I am looking for the pressure at which the lattice parameter c of ReMoTe4 (P-6m2) comes to 13.3323 Å (within 0.0200 Å), using rev-vdW-DF2 in VASP 6.6.1. I have set up calculations at 0, 1, 2 and 3 GPa only. Settings between these values are not possible.

At 0 GPa I get 13.7244 Å.

The value so far was too high. Since pressure usually shortens the lattice parameters, I moved to 2 GPa, on the side this points to, and obtained 13.4213 Å.

The linear estimate from the last two runs is about 2.6 GPa. At 3 GPa, the nearest setting I can use, the result is 13.3414 Å.

This result lies within the tolerance, and I ended the search at this point.